The aim is to identify, among 12 crystals of three elements, a crystal whose mean nearest-neighbour distance is 2.44 Å within 0.02 Å. Candidates are calculated sequentially with PBE+D3(BJ), using GPAW.

The following table lists the mean atomic mass, already known, for each candidate.

| candidate | mean atomic mass (u) |
|---|---|
| Zr3TiSe8 (Pmm2) | 79.4 |
| ZnGeAs2 (I-42d) | 72.0 |
| CuAuBr2 (P-4m2) | 105.1 |
| Ga3Te2Se (Cm) | 90.6 |
| NbSeS (R3m) | 68.0 |
| Zn2PI (R3m) | 72.2 |
| MoTeS (Cm) | 85.2 |
| GaIn2Se3 (Cm) | 89.4 |
| HfSnI8 (P2) | 131.2 |
| NbPt2Se6 (C2/m) | 106.3 |
| PtSO (R3m) | 81.0 |
| GaInBi2 (P-4m2) | 150.6 |

Earlier results show that for crystals of three elements the mean nearest-neighbour distance is mostly larger when the mean atomic mass is higher. The choice of candidates follows this trend.

The first candidate is NbPt2Se6, with a calculated mean nearest-neighbour distance of 2.54 Å. With the value too high, the next choice is Ga3Te2Se, whose mean atomic mass of 90.6 u is lower. The calculation gives 2.52 Å. As the result lies above the target, Zr3TiSe8 is chosen next for its lower mean atomic mass of 79.4 u. It yields 2.56 Å. Against the rule of thumb, Zr3TiSe8 lies further from the target than the previous candidate. The mean atomic mass is therefore not the only factor, and the search goes on. Since the value exceeds the target, the search moves to a lower mean atomic mass and takes ZnGeAs2 (72.0 u). Its result is 2.45 Å. This meets the target within the tolerance, and the crystal sought is thus identified.